## Selecting crystals that contain boron by minimum direct gap

This entry searches 14 crystals that contain boron for a minimum direct gap of 1.3 eV within 0.3 eV. Each candidate is calculated in turn with PW91 in VASP.

Earlier calculations provide the mean nearest-neighbour distance for all candidates, as shown here.

```
candidate,structure,mean nearest-neighbour distance (Å)
SrAl2B2Se7,R32,2.138
LiBS2,R3m,1.972
BN,wurtzite,1.567
LiBO2,I-42d,1.612
CaSnB2O6,R-3,1.557
SrSnB2O6,R-3,1.573
AlB2As3,I-4m2,2.184
AlB2N3,I-4m2,1.654
SnPbB2O6,R-3,1.576
SrAl2B2O7,R32,1.557
BaSnB2O6,R-3,1.590
BAs,zinc blende,2.087
BN,zinc blende,1.569
MgSnB2O6,R-3,1.531
```

Among crystals that contain boron, a larger mean nearest-neighbour distance has mostly gone with a smaller minimum direct gap in earlier results. The choice of the next candidate relies on this, within crystals that contain boron only. A first calculation for CaSnB2O6 yields 4.0 eV. Too high: the search moves to a larger mean nearest-neighbour distance, choosing LiBS2 (1.972 Å). The result is 1.1 eV. The search stops here, since this crystal meets the target. Total: two runs.